## Searching among crystals of space group Cmcm for a chosen product of resistivity and mean free path

The task is to find which of 12 crystals of space group Cmcm has a product of resistivity and mean free path of 25.183 ×10⁻¹⁶ Ω m², give or take 1.000 ×10⁻¹⁶ Ω m². Each candidate is calculated in turn with PBE, using VASP.

The starting point is the volume per atom of each candidate, which earlier calculations have already supplied:

| candidate | volume per atom (Å³) |
|---|---|
| SrSi | 27.768 |
| CaSi | 23.805 |
| FeB | 8.020 |
| CaGe | 25.132 |
| HfSi2 | 16.388 |
| SrPb | 37.422 |
| SrPd | 27.833 |
| ScGe | 19.339 |
| Li | 20.128 |
| ZrSi2 | 16.807 |
| Ru2Re | 14.117 |
| NiB | 8.094 |

The choice of candidates is guided by what earlier results show for crystals of space group Cmcm: a larger volume per atom usually comes with a larger product of resistivity and mean free path.

1. The first candidate is NiB, whose product of resistivity and mean free path comes out at 11.236 ×10⁻¹⁶ Ω m².
2. To bring the value up toward the target, we take ZrSi2, with a larger volume per atom of 16.807 Å³. Its result is 24.408 ×10⁻¹⁶ Ω m².

With this, the target of 25.183 ×10⁻¹⁶ Ω m² is met within the tolerance, and the search among the crystals is over.